Question: at which biaxial strain in the (010) plane does the density of In4Ag5Sn (Cm) reach 8.86 g/cm³, within 0.01 g/cm³? I answer it with PBEsol calculations in VASP. Runs are possible at -2, -1, 0, +1 and +2 % only, so I have to work with those points.

At -1 % the first run gives 8.94 g/cm³. The value so far is too high. Since stretching a crystal usually lowers its density, I moved to 0 %, which gives 8.90 g/cm³. From a straight line through the last two runs the target should lie at about +1.0 %. At +1 %, the closest I can use, I get 8.83 g/cm³. Neither 0 % nor +1 % gets within the tolerance of the target, although 8.86 g/cm³ lies between their results and no setting lies between them. I record +1 % as closest, at 8.83 g/cm³. By linear interpolation, 8.86 g/cm³ would be reached at about +0.6 %.